Among 12 films that contain tellurium, we look for a crystal whose electron affinity equals 4.300 eV within 0.040 eV. Each candidate is calculated in turn with PBE in CP2K 2026.2. We use crystal structures that were previously relaxed with PBEsol.

Earlier calculations report the band gap of all candidates, and the table below summarises these values.

```
candidate,crystal structure,film,band gap (eV)
Pb5TeS4(110),I4/m,20.1 Å,0.567
Ge4SnTe3Se2(010),Cm,8.2 Å,0.643
Sn4Pb2Te3Se3(110),P2/m,11.3 Å,0.232
Sc2TeSeO(11-20),R3m,5.5 Å,1.363
Ge2TeSe(11-20),R3m,8.1 Å,0.633
Zn2TeSe(100),Pmn2_1,6.2 Å,2.245
Zn2Te3O8(001),C2/c,11.5 Å,3.258
HgTe(110),zinc blende,4.6 Å,1.388
Mg5Zn5Te4Se6(11-20),–,"10 Å, Te at the surface",2.280
Sn2TeSe(11-20),R-3m,4.3 Å,1.011
Ge4SnTe4Se(11-20),R3m,4.2 Å,0.607
Pb5TeSe2S2(11-20),R-3m,8.6 Å,1.126
```

The choice follows a trend from earlier results for films that contain tellurium: those with a larger band gap mostly show a smaller electron affinity.

1. We start with Ge2TeSe(11-20), whose electron affinity comes out at 4.174 eV.
2. The value falls short of the target, and we choose Pb5TeS4(110), whose band gap is smaller at 0.567 eV. It gives 3.641 eV.
3. With Pb5TeS4(110), the result moves the wrong way, against the rule of thumb. This means band gap does not account for everything, and we go on with the search. Being below the target, this points to a crystal with a smaller band gap, and Sn4Pb2Te3Se3(110), at 0.232 eV, yields 4.294 eV.

The result identifies this crystal as the one sought.